### Selection of crystals of four elements by band gap

The search seeks, among 11 crystals of four elements, one with a band gap of 1.7 eV to within 0.1 eV, calculating each candidate in turn with LDA in GPAW 26.7.0. The crystal structures were relaxed beforehand with PBEsol.

Known values of mean atomic mass for the candidates are as follows.

| candidate | structure | mean atomic mass (u) |
|---|---|---|
| Sr2SeSO2 | R3m | 53.04 |
| Al7Ga2As6P3 | Cm | 48.38 |
| LaPt2GePb | Pmm2 | 161.78 |
| AlGa2In3As6 | C222 | 80.03 |
| Mg2ZnCdO4 | P4mm | 36.30 |
| Ag5PS4Cl2 | Amm2 | 64.12 |
| GaIn2BP4 | Pm | 54.26 |
| ZrSnPb2O6 | Pm | 72.03 |
| InCuAuSn | P3m1 | 123.51 |
| Cs2Ge2Br3Cl3 | P-4m2 | 75.71 |
| YScAl2O6 | Fm-3m | 28.38 |

Earlier results for crystals of four elements show that those with a higher mean atomic mass mostly have a smaller band gap, which guides the choice of candidates.

For Cs2Ge2Br3Cl3, the first candidate, the band gap comes out as 0.5 eV. To raise the result, YScAl2O6, with a lower mean atomic mass of 28.38 u, is calculated next: 1.7 eV. This meets the target of 1.7 eV within the tolerance, so the crystal is the one looked for.